I search for the pressure that brings the mean nearest-neighbour distance of MoPBr (P-6m2) to 2.5277 Å ± 0.0010 Å, calculating with PBE+D3(BJ) in GPAW 26.7.0. The settings I can compute are limited to 0, 1.5, 3 and 6 GPa.

At 0 GPa, the result is 2.5338 Å.

Result so far: too high. It is known that pressure usually brings the atoms closer together, which points to 3 GPa. That run gives 2.5219 Å.

Fitting a straight line to the last two runs, I expect the target near 1.5 GPa. The run at 1.5 GPa, the nearest option, gives 2.5276 Å.

The value is close enough to 2.5277 Å, so I end the search after three runs.